My aim was to find the biaxial strain in the (0001) plane for which the strain normal to the plane of SiC (P6_3mc) comes to -0.306 % with an accuracy of 0.040 %. I did this with PET-OMAD-S in UPET 0.3.1. Runs were possible only at -1.6, -0.8, +0.8 and +1.6 %, so I had to choose from these values.

I began with a run at -1.6 %, which gave 0.382 %.

Because a crystal that is stretched in a plane usually gets thinner across it, and my value was too high, I tried +0.8 % next and obtained -0.165 %.

The straight line through the two most recent points meets the target at about +1.42 %, so I chose +1.6 % as the nearest possible setting. This gave -0.326 %.

Since this lies within the tolerance, I took it as the final result and stopped.

The runs I made, listed in the same order as I did them, are shown in this table.

\begin{tabular}{lr}
\hline
strain (\%) & normal strain (\%) \\
\hline
-1.6 & 0.382 \\
0.8 & -0.165 \\
1.6 & -0.326 \\
\hline
\end{tabular}